Target volume per atom: a search among crystals that contain phosphorus

The task is to find a crystal with a volume per atom of 28.0 Å³, within 0.7 Å³, among 9 crystals that contain phosphorus. Calculations run one by one with r2SCAN in VASP 6.6.1. Each candidate's mean atomic mass is known in advance:

| candidate | structure | mean atomic mass (u) |
|---|---|---|
| Ca3Ag3As2P | P-6 | 69 |
| BaPb2P2 | P-3m1 | 123 |
| KSrNbPO6 | F-43m | 35 |
| V2PC | P6_3/mmc | 36 |
| Ga3AsP2 | Imm2 | 58 |
| In3BiP2 | I-4m2 | 103 |
| Cd2Sn2As3P | C2 | 90 |
| AlGaAsP | Cm | 51 |
| CaRu2P2 | I4/mmm | 61 |

Known trend for crystals that contain phosphorus: mean atomic mass and volume per atom mostly rise together. The choice of candidates follows this. BaPb2P2 is calculated first. It gives 31.6 Å³. Too high. So the next pick has a lower mean atomic mass. In3BiP2, with 103 u, gives 29.5 Å³. A straight line through the last two results puts the target at a mean atomic mass of about 89 u. Cd2Sn2As3P comes nearest among those left, at 90 u. It gives 27.6 Å³. This is the crystal the search was for. The search ends.